# AlMoGe (P3_212): lattice parameter a as a function of share of Ge replaced by Si

This entry seeks the share of Ge replaced by Si at which AlMoGe (P3_212) has a lattice parameter a of 4.7898 Å. A deviation of 0.0050 Å is accepted. The runs use PET-OMat-S in UPET. Each run must use one of the settings 0, 33.3, 66.7 and 100 %.

Starting at 33.3 % gives a value of 4.8245 Å. The target is lower. With one run only, the way to go is unclear. The next run is at 66.7 %. It gives 4.7915 Å. The result matches the target of 4.7898 Å within the tolerance. The search stops after two runs.